Target: a formation energy of -0.495 eV/atom, within 0.100 eV/atom. Candidates: 12 crystals of space group Pc. Method: LDA in VASP 6.6.1, one crystal per run. From earlier calculations, the volume per atom of each candidate is already known:

```
candidate  volume per atom (Å³)
SnSiO4                   15.230
Os2P2NCl                 13.643
ZrTiO4                   10.605
Os2P2NF                  12.647
AlGa3Sb4                 28.041
Mg2SiGeN4                10.960
TaAlO4                    9.533
NaCuAgF4                 11.986
Zn2SiGeN4                10.536
HfGeO4                   10.117
HfTiO4                   10.421
Os2P2IN                  15.469
```

Among crystals of space group Pc, a larger volume per atom has mostly gone with a higher formation energy in earlier results, and this guides which candidate to try next. Run 1: Mg2SiGeN4, giving -1.210 eV/atom. Too low. We move to a crystal with a larger volume per atom, namely Os2P2NCl (13.643 Å³), which gives -0.094 eV/atom. According to a straight line through the two most recent results, the target corresponds to a volume per atom of about 12.679 Å³. The candidate closest to this value is Os2P2NF, with 12.647 Å³, and it produces -0.427 eV/atom. That meets the requirement, and this crystal is the one the search was after. The search took three runs.